## Matching a target density among crystals of space group F-43m that contain molybdenum

The aim is to find, among 12 crystals of space group F-43m that contain molybdenum, a crystal with a density of 10.39 g/cm³ within 0.30 g/cm³. Candidates are calculated one after another with PBEsol in VASP. Already available for all candidates is the mean atomic mass, shown in the table.

```json
[
  {"candidate": "CoCuAgMo", "mean atomic mass (u)": 81.57},
  {"candidate": "ZrHfMo4", "mean atomic mass (u)": 108.92},
  {"candidate": "NbCo4Mo", "mean atomic mass (u)": 70.76},
  {"candidate": "InMo4S8", "mean atomic mass (u)": 58.08},
  {"candidate": "TaW2Mo", "mean atomic mass (u)": 161.15},
  {"candidate": "GaMo4S8", "mean atomic mass (u)": 54.62},
  {"candidate": "AlCo4Mo", "mean atomic mass (u)": 59.78},
  {"candidate": "MoTeS", "mean atomic mass (u)": 85.20},
  {"candidate": "AlMo4S8", "mean atomic mass (u)": 51.33},
  {"candidate": "TaV4Mo", "mean atomic mass (u)": 80.11},
  {"candidate": "TiAlWMo", "mean atomic mass (u)": 88.66},
  {"candidate": "HfCo4Mo", "mean atomic mass (u)": 85.03}
]
```

Within crystals of space group F-43m that contain molybdenum, those with a higher mean atomic mass have mostly shown a higher density in earlier results, and this guides the search. We start with TiAlWMo, which gives 9.63 g/cm³. Too low. A higher mean atomic mass should help, so ZrHfMo4 (108.92 u) comes next and yields 10.23 g/cm³. With this result, the search has found its crystal after two runs.